This search uses rigid-ion Morse in LAMMPS to find out at which strain along [001] under uniaxial stress the volume per atom of Co2SiO4 (spinel) comes to 9.66 Å³, within 0.01 Å³. For this, the options are -2, -1, 0, +1 and +2 %, with nothing outside that list.

We start at +1 %, which gives 9.73 Å³. The value so far is too high. Since stretching a crystal usually gives it more volume, the next run uses 0 %, which gives 9.69 Å³. Using a straight line through the two latest runs, the estimate is about −0.7 %. The nearest setting available is −1 %. Result: 9.66 Å³. This result is within tolerance, and the search is done.

Here are all the runs from above, in the order they were carried out.

```
strain (%)  volume per atom (Å³)
1                           9.73
0                           9.69
−1                          9.66
```